The task is to find, among 9 films that contain cadmium, a crystal whose electron affinity is 4.0 eV, with a tolerance of 0.1 eV. Each candidate is calculated in turn using PBEsol in GPAW. For each candidate, the band gap is already known from previous calculations. These values are collected below.

```
candidate,crystal structure,film,band gap (eV)
MgCd2Te3(010),Imm2,13.7 Å,1.59
CsCdBr3(10-10),P6_3/mmc,19.8 Å,2.96
Zn2Cd2TeSe3(010),Cm,4.2 Å,2.39
CdS(110),zinc blende,18.6 Å,1.29
MgCdTe2(110),I-42d,6.9 Å,1.90
ZnCdO2(11-20),R3m,5.0 Å,1.06
MgCdS2(110),P4/mmm,10.6 Å,0.35
ZnCdSe2(11-20),P3m1,4.1 Å,2.40
Cd4Se3S(010),Cm,4.3 Å,2.20
```

Among films that contain cadmium, a larger band gap has mostly gone together with a smaller electron affinity in earlier results, and this is used to choose among the candidates.

First, MgCdS2(110) is calculated, giving 4.5 eV. That is too high, so the next candidate is a crystal with a larger band gap: ZnCdO2(11-20), whose band gap is 1.06 eV. It gives 4.6 eV. The result for ZnCdO2(11-20) runs against the expected tendency and moves away from the target. Other things besides band gap must play a part, so the search continues. Since the value exceeds the target, the next candidate should have a larger band gap. This is MgCdTe2(110), at 1.90 eV, which yields 3.6 eV. The last two results, taken on a straight line, point to a band gap of about 1.56 eV. We therefore take MgCd2Te3(010), whose band gap of 1.59 eV is nearest, and obtain 4.0 eV. Since this agrees with 4.0 eV, the crystal sought has been found, after four runs.